Which of 13 point defects in crystals that contain mercury has a change in volume per atom of 0.9 %, within 0.2 %? To answer this, the change in volume per atom is calculated for one candidate at a time with PBE in CP2K.

Values of the distance to the site's neighbours for all candidates, obtained in earlier calculations, are collected in the table below.

```
candidate  crystal structure                                             defect  mean distance to neighbours (Å)
Hg5Te3Se2               Imm2                                             20% Al                            2.602
ZnHgS2                  P3m1                                             25% Ga                            2.410
RbHg4As3              P4/mmm                                           8.33% Se                            2.451
HgCdSe2               Pmn2_1                                             25% Bi                            2.960
CdHgS2                    Cm  25% Mn, +0.8% biaxial strain in the (10-10) plane                            2.446
HgZnTe2                  R3m                         Sb-doped, cell of 28 atoms                            3.042
Ga2HgS4                  I-4      25% Si, +1% biaxial strain in the (001) plane                            2.157
Zn4HgTe5                 R3m                                             25% Al                            2.729
HgSe                  P3_221                         Zn-doped, cell of 24 atoms                            2.485
ZnHg2Te3                Imm2                                           16.7% Bi                            2.822
HgCdTe2                P-4m2                                           12.5% In                            2.903
CdHgTeS                 Pmm2                         As-doped, cell of 32 atoms                            2.620
CdHg3Te4               P-43m                         Ga-doped, cell of 32 atoms                            2.716
```

In earlier results for point defects in crystals that contain mercury, a larger change in volume per atom was mostly found where the distance to the site's neighbours was larger. This relation, limited to point defects in crystals that contain mercury, is used to select candidates.

The first candidate is Zn-doped HgSe, with a change in volume per atom of −2.7 %. The value is too low. A crystal with a larger distance to the site's neighbours is taken next, HgCdTe2 with 12.5% In (2.903 Å), and gives 0.8 %. The crystal sought has therefore been found, after two runs.